For NaLiPd6 (C2/m), I'm looking for the biaxial strain in the (001) plane that gives a strain normal to the plane of -2.7 % ± 0.3 %, using PBEsol in VASP. The runs are limited to the following settings: -2, -1, +1 and +2 %.

The first calculation, at -1 %, gives 1.3 %. The value so far is too high. Since a crystal that is stretched in a plane usually gets thinner across it, the next run goes to +1 %, which gives -1.2 %. A straight line through the last two runs reaches the target at about +2.2 %. The nearest available setting is +2 %, which gives -2.5 %. With -2.5 % at +2 %, the target is met. The search took three runs in all.